**Search over biaxial strain in the (001) plane for a prescribed mean nearest-neighbour distance of TiRu2W (P4/mmm)**

At which biaxial strain in the (001) plane does the mean nearest-neighbour distance of TiRu2W (P4/mmm) come to 2.613 Å within 0.002 Å? This was determined from a series of PET-OMAD-S calculations performed with UPET 0.3.1. Runs are available at -3, -1.5, 0, +1.5 and +3 % and at no other settings.

We began at 0 %, which yields 2.620 Å. Because stretching a crystal usually moves its atoms apart, a result that is too high points towards −3 %. The calculation at that setting gives 2.610 Å. The last two values, joined by a straight line, point to about −2.1 %. Since −1.5 % is the closest available setting, it was used next and gives 2.614 Å. As this falls within the tolerance, the search stops, having taken three runs in total.